Selecting from point defects in crystals that contain selenium by maximum gap near the Fermi level

Among 8 point defects in crystals that contain selenium, one with a maximum gap near the Fermi level of 0.431 eV, within 0.040 eV, is sought. The maximum gap near the Fermi level is obtained with revTPSS in VASP 6.6.1, one candidate per run. Earlier calculations give the distance to the site's neighbours for every candidate, as shown in the following table.

```
candidate,crystal structure,defect,mean distance to neighbours (Å)
HfSe2,–,"12.5% Br, sheet",2.79
Pb3SeS2,P-3m1,8.33% Sb,2.89
GeSnBi4Se8,–,"25% Pb, sheet",3.07
Mo2SeS3,–,"16.7% P, sheet",2.42
Sn3Se4S2,–,"Bi-doped, sheet, cell of 27 atoms",2.79
SnPbTeSe,R3m,14.3% Cl,3.18
Zn2SeS,R3m,"Bi-doped, cell of 28 atoms",2.83
Cd3HgSe2S2,P3m1,"Ga-doped, cell of 32 atoms",2.49
```

The candidates are point defects in crystals that contain selenium. For such point defects in crystals that contain selenium, earlier results link a larger distance to the site's neighbours with a smaller maximum gap near the Fermi level in most cases. The choice relies on this link.

1. For the first candidate, Mo2SeS3 with 16.7% P, the maximum gap near the Fermi level comes out as 1.499 eV.
2. To bring the value down, Pb3SeS2 with 8.33% Sb is calculated next, with a larger distance to the site's neighbours of 2.89 Å. It yields 0.439 eV.

This is within the tolerance. The search ends after two runs with this crystal.